Here we have 10 crystals that contain hydrogen, and we want the one whose minimum direct gap is 3.253 eV, give or take 0.070 eV. The minimum direct gap of each candidate gets calculated with PBEsol in PySCF, one after the other. Already known for each candidate is its mean atomic mass, shown below.

\begin{tabular}{lr}
\hline
candidate & mean atomic mass (u) \\
\hline
KLiH2S2 (P-4m2) & 19 \\
KLiH2O2 (P-4m2) & 13 \\
BaAlGeH (P3m1) & 59 \\
YHSe (P-6m2) & 56 \\
KH (rock salt) & 20 \\
MgH2 (rutile) & 9 \\
Ca2HN (P-3m1) & 24 \\
CsH (rock salt) & 67 \\
KLiH2Se2 (P-4m2) & 34 \\
RbH (rock salt) & 43 \\
\hline
\end{tabular}

Because earlier results for crystals that contain hydrogen show a higher mean atomic mass mostly paired with a smaller minimum direct gap, the mean atomic mass guides which candidate to try.

The first candidate is MgH2, and it gives 3.965 eV. The result exceeds the target, and the search turns to a higher mean atomic mass. The choice is Ca2HN, at 24 u, which yields 1.641 eV. Drawing a straight line through these two points, the target falls near a mean atomic mass of 14 u. Closest among the remaining crystals is KLiH2O2 (13 u), which gives 3.273 eV. This is the crystal that meets 3.253 eV, and we stop.